### A search over crystals that contain zirconium for a given formation energy

Using r2SCAN in the unnamed plane-wave code, the formation energy of 16 crystals that contain zirconium is calculated one at a time until one comes to -0.837 eV/atom, within 0.100 eV/atom. The table below lists the volume per atom for each candidate, taken from earlier calculations.

| candidate | structure | volume per atom (Å³) |
|---|---|---|
| BaSrZr2O6 | Imm2 | 14.4 |
| Zr2V2SiGe | P4mm | 16.6 |
| ZrHf2C3 | P-3m1 | 12.7 |
| Zr2GeSnO8 | I-42m | 10.9 |
| BaSrZrPbO6 | Pmm2 | 15.0 |
| ZrHfSiGe | Pmma | 18.5 |
| ZrHfIn3Au3 | Fmm2 | 19.9 |
| ZrO2 | P4_2/mnm | 12.9 |
| Zr2AlRh4Sb | R-3m | 16.5 |
| Mg2ZrTi3O10 | Cm | 11.9 |
| ZrTiGe2O6 | I4mm | 13.5 |
| ZrSiGe2O8 | Pmmm | 9.9 |
| Zr3HfSe8 | Pmmm | 23.6 |
| ZrTiO2 | P321 | 11.7 |
| ZrTi2N3 | P-3m1 | 10.3 |
| Zr2AlSb3 | P-4m2 | 22.7 |

What helps here is that, for crystals that contain zirconium, earlier results show a larger volume per atom mostly going with a higher formation energy. I picked candidates on that basis. The first calculation, for ZrHfIn3Au3, gave -0.362 eV/atom. The value is too high, so the next choice was ZrHfSiGe, whose volume per atom is smaller at 18.5 Å³. It came out at -0.533 eV/atom. A straight line through the last two results puts the target at a volume per atom of about 16.0 Å³. Of the candidates left, Zr2AlRh4Sb comes nearest, at 16.5 Å³, and it gave -0.898 eV/atom. That matches the target of -0.837 eV/atom within the tolerance, so this is the crystal I was looking for. It took three runs to find it.